To find which of 12 crystals that contain sulfur reaches a formation energy of -0.79 eV/atom within 0.02 eV/atom, the candidates are calculated in turn with PW91 in VASP 6.6.1.

The mean atomic mass of each candidate is already known and is listed below.

```
candidate,mean atomic mass (u)
Pb4Te2SeS (P2/m),149.38
Zn6Te2Se3S (P3m1),76.37
AlGa2InS6 (R3),47.36
Cd2SnPb2S5 (R3m),91.82
Cs2Ga2SO3 (R-3m),60.67
Mg2Hg2SeS3 (P3m1),78.12
Cd4Te2SeS (P2/m),101.98
Li2TaNbS6 (R3),48.01
MoS2O9 (Cmmm),25.34
ZrSiS4 (Cmmm),41.26
SrAl2B2S7 (R32),32.30
SiTeS (I2_12_12_1),62.58
```

Previous results for crystals that contain sulfur point to a common trend, in which candidates with a higher mean atomic mass mostly have a higher formation energy. This trend is used to pick the next candidate.

Starting with Pb4Te2SeS, the calculated formation energy is -0.49 eV/atom. To bring the value down, the next candidate should have a lower mean atomic mass. The choice is Cd4Te2SeS, at 101.98 u, which gives -0.36 eV/atom. The calculation for Cd4Te2SeS did not follow the rule of thumb and moved away from the target. This means the mean atomic mass does not account for everything, and further candidates are tried. Because the value is too high, the search turns to Cs2Ga2SO3, which has a lower mean atomic mass (60.67 u). The calculation gives -1.57 eV/atom. By a straight line through the two latest results, the target lies near a mean atomic mass of 87.30 u. So next is Cd2SnPb2S5, at 91.82 u: -0.51 eV/atom. The last two results, joined by a straight line, meet the target at a mean atomic mass of about 83.59 u. Of the remaining crystals, Mg2Hg2SeS3 (78.12 u) is closest. It gives -0.78 eV/atom. The search is complete after five runs, because this crystal matches the target within the tolerance.